Which of 13 crystals that contain aluminium has an electron mean free path at 300 K of 5.5 nm within 0.8 nm? Candidates calculated in turn with r2SCAN using the unnamed code. Earlier calculations give the following Drude plasma energy for the candidates.

```
candidate     structure  Drude plasma energy (eV)
AlCu               R-3m                      8.17
TiAl2Cu          P4/mmm                      4.68
Zr2AlSi2           Immm                      4.27
AlAg5             P-62m                      7.60
AlB2             P6/mmm                      9.16
TaAlCo2          P4/mmm                      5.30
AlGaAu     half-Heusler                      8.04
TaAl3Ru2           P4mm                      2.90
Sc3AlO            Pm-3m                      3.72
Al3NiRh2         P4/mmm                      4.96
Ti2AlMo          P4/mmm                      4.17
AlRu            WC type                      7.38
TiAl2Co          P4/mmm                      4.56
```

Guide for the search: in earlier results for crystals that contain aluminium, electron mean free path at 300 K mostly rises with Drude plasma energy, a higher Drude plasma energy going with a longer electron mean free path at 300 K.

Start with AlCu: 15.9 nm.

Too high, so the search moves to a lower Drude plasma energy. TaAlCo2, with 5.30 eV, gives 9.6 nm.

Linear estimate: Drude plasma energy about 3.43 eV. Closest remaining candidate Sc3AlO (3.72 eV): 4.5 nm.

Linear estimate puts the Drude plasma energy at about 4.03 eV, so Ti2AlMo (4.17 eV) is next. It gives 5.3 nm.

That meets the target of 5.5 nm, so this crystal is the one looked for. Stopped after four runs.